A search was made for the strain along [11-20] under uniaxial stress at which the mean nearest-neighbour distance of K2PtC2 (P-3m1) equals 2.124 Å to within 0.001 Å, using PET-OMat-S as implemented in UPET. Only the settings 0, +1, +2 and +3 % can be examined, as the runs are restricted to these values.

The value obtained at 0 %, the starting point, is 2.128 Å. With the first run placed at one end of the range of settings and its result too high, the remaining candidates all lay on one side, and the following run, at +2 %, gave 2.119 Å. Drawing a straight line through the last two points suggests a setting of about +0.9 %. The calculation at +1 %, the nearest possible value, gives 2.124 Å. This is close enough to the target of 2.124 Å, and the search ended after three runs.